Finding the share of Sc replaced by Al that gives Sc3BiO6 (R3) the wanted transverse speed of sound

We want to find the share of Sc replaced by Al that brings the transverse speed of sound of Sc3BiO6 (R3) to 3.86 km/s, within 0.01 km/s. The transverse speed of sound is calculated with PBEsol, using VASP 6.6.1. Calculations can be run only at the following settings: 0, 33.3, 66.7 and 100 %.

The first run, at 0 %, gives 3.42 km/s.

The starting setting sat at the edge of what is available, and the value it produced is too low. That leaves only settings on one side. Running 33.3 % next gives 3.56 km/s.

Going the same way, further than before, the run at 100 % gives 3.88 km/s.

Because the target lies between the values found at 33.3 % and 100 %, the setting 66.7 % in between is tried. It gives 3.86 km/s.

The value falls within the tolerance of the target, which completes the search in four runs.